## Reaching a wanted band gap in Si3Ge3N8 (R3) by adjusting the biaxial strain in the (10-10) plane

The question for Si3Ge3N8 (R3) is this: at which biaxial strain in the (10-10) plane does its band gap come to 3.17 eV, within 0.01 eV? Calculations with PBEsol in Quantum ESPRESSO 7.5 will tell us. The only settings at which we can run the calculation are -2.4, -1.6, -0.8 and 0 %.

Starting at 0 %, we obtain 3.04 eV.

The first run was made at one end of the range of settings, and its value came out too low. Only settings on one side of it are left to try, so we turn next to −1.6 %, which gives 3.17 eV.

Since this is within the tolerance of the target, the search ends at this point.